## Search among crystals that contain lead for a target minimum direct gap

I looked among 12 crystals that contain lead for a minimum direct gap of 2.06 eV, within 0.10 eV. The minimum direct gap was calculated for one candidate after another, with PBEsol in VASP. The table below gives the known mean atomic mass of every candidate.

| candidate | structure | mean atomic mass (u) |
|---|---|---|
| Li8PbO6 | R-3 | 23.91 |
| SnPbB2O6 | R-3 | 44.35 |
| Y2SnPbO6 | R32 | 59.97 |
| Zn2GePb2O8 | C2/m | 57.37 |
| HfAl2PbO6 | P4/mmm | 53.56 |
| CaTi2PbO6 | Imm2 | 43.90 |
| Pb7Te2S5 | C2/m | 133.28 |
| CdPb2SeS2 | P3m1 | 111.65 |
| Li2GePbS4 | I-42m | 52.74 |
| NbInPb2O6 | P4/mmm | 71.81 |
| Zr3PbO4F6 | Fm-3m | 47.06 |
| HfSnPb3O7 | I4mm | 85.90 |

I relied on a trend seen in earlier results for crystals that contain lead: where the mean atomic mass is higher, the minimum direct gap mostly falls.

For the first candidate, Y2SnPbO6, the minimum direct gap is 1.22 eV. Too low, so I looked for a lower mean atomic mass and took CaTi2PbO6 (43.90 u). The result is 1.96 eV. So this is the crystal that the search was meant to find, reached after two runs.